**Selecting from crystals of space group R-3m that contain selenium by mean nearest-neighbour distance**

The question was which of 10 crystals of space group R-3m that contain selenium had a mean nearest-neighbour distance of 2.7491 Å, within 0.0100 Å. The mean nearest-neighbour distance was calculated for one candidate at a time with PET-OMat-S in UPET 0.3.1. Each candidate's mean atomic mass was available in advance and is shown in the table below.

```
candidate	mean atomic mass (u)
HgAsSe2	108.36
Cd2SeS	83.96
CdSnSeS	85.54
Mn2TeSe	79.11
HgSbSe2	120.07
Pb7Se3S4	129.68
CuBiSe2	107.62
Sn5Se4S	94.15
Pb5Se2S3	129.01
Mg3ZnSe4	56.77
```

Among crystals of space group R-3m that contain selenium, earlier results had shown that a higher mean atomic mass was mostly accompanied by a larger mean nearest-neighbour distance. I used this to choose the next candidate.

1. Starting with CdSnSeS, the mean nearest-neighbour distance was found to be 2.8619 Å.
2. The result was too high. A candidate with a lower mean atomic mass was therefore chosen, Mn2TeSe at 79.11 u, and it gave 2.7478 Å.

This was the crystal that had been sought, and the search ended there.